The aim is to find the biaxial strain in its plane at which the minimum direct gap of ZrPtSe3S (single layer) reaches 1.043 eV, to within 0.004 eV. This is answered with PBE calculations in FLEUR MaX-R8.1. Note on method: the structures were relaxed with PBEsol ahead of, and independently of, the calculations reported here. Runs may be carried out at -1.5, -0.75, 0, +0.75 and +1.5 %, and at no other settings.

The first run, at 0 %, gives 1.011 eV.

Too low so far. A second run, needed to establish the direction, is made at -1.5 % and returns 0.952 eV.

On a linear estimate from the two most recent runs, the target lies near +0.81 %. A run at +0.75 %, the nearest available setting, gives 1.034 eV.

Still short of the target, though heading the right way, so the next run goes on to +1.5 %. The result is 1.054 eV.

Between the adjacent settings +0.75 % and +1.5 % the result crosses 1.043 eV, but neither result is within tolerance, so no available setting qualifies. The closest is +0.75 % (1.034 eV). Interpolating linearly between them gives an estimate of about +1.09 %.